At what share of F replaced by Cl would the lattice parameter a of CsF (rock salt) reach 6.5226 Å, within 0.0500 Å? Calculations with PBEsol in Quantum ESPRESSO were used to find out. Only a fixed set of settings was available for the simulations: 0, 25, 50, 75 and 100 %.

The search began at 75 %, which gave 6.7355 Å. The first value was too high. Without knowing which way to move, we ran a second calculation at 50 %, which gave 6.5426 Å. That was close enough to 6.5226 Å, and the search ended after two runs.